Using VASP with PBEsol, I searched for the strain along [010] under uniaxial stress at which the volume per atom of Al6GaInN8 (Pm) comes to 11.01 Å³, within 0.01 Å³. Calculations were possible at -2.4, -1.2, 0, +1.2 and +2.4 %, and at no other settings.

First run at -1.2 %: 11.08 Å³. The value so far is too high. Since stretching a crystal usually gives it more volume, the next run goes to -2.4 %, which gives 11.01 Å³. This one is inside the tolerance, and the search ends with two runs.